Here we search for the biaxial strain in the (0001) plane that gives Mn2TeSe (P-6m2) a density of 6.22 g/cm³, to within 0.01 g/cm³. The calculations are done with PBE, using GPAW 26.7.0. To answer this, we work with a short list of settings: -1.6, -0.8, 0, +0.8 and +1.6 %. No other settings can be used for the runs.

To start, we run the calculation at -1.6 %. It gives 6.35 g/cm³. At this point the result is too high. Here a basic fact helps us: stretching a crystal usually lowers its density. Following it, we choose 0 % for the next run and obtain 6.22 g/cm³. This is close enough to the target of 6.22 g/cm³, so the search ends after two runs.